A target minimum direct gap among crystals that contain gallium

The candidates are 11 crystals that contain gallium. The goal is a minimum direct gap of 0.34 eV, within 0.07 eV. Each candidate is calculated separately with PBE in CP2K. Each candidate's mean atomic mass is available before the search starts. The values are as follows.

```
candidate            mean atomic mass (u)
YSc2GaN4 (R3m)                       38.1
GaInO3 (R-3c)                        46.5
GaInS3 (R-3)                         56.1
Ga2BP3 (Cc)                          40.5
Ga3AlAs4 (P3m1)                      67.0
GaAuGeSe4 (I-4)                      93.6
GaIn3P4 (Cm)                         67.3
YScAl2Ga4N8 (I-4m2)                  36.2
Ga2SiO5 (Pnnm)                       30.9
YGaInN3 (Imm2)                       52.6
Al2GaInN4 (P-4m2)                    36.8
```

Among crystals that contain gallium, a higher mean atomic mass mostly goes with a smaller minimum direct gap. The search uses this to choose the next candidate.

Candidate one is GaInO3. It yields 1.23 eV. The value exceeds the target. A crystal with a higher mean atomic mass is chosen next: Ga3AlAs4, at 67.0 u. It gives 0.33 eV. This crystal meets the tolerance. The search among candidates is complete.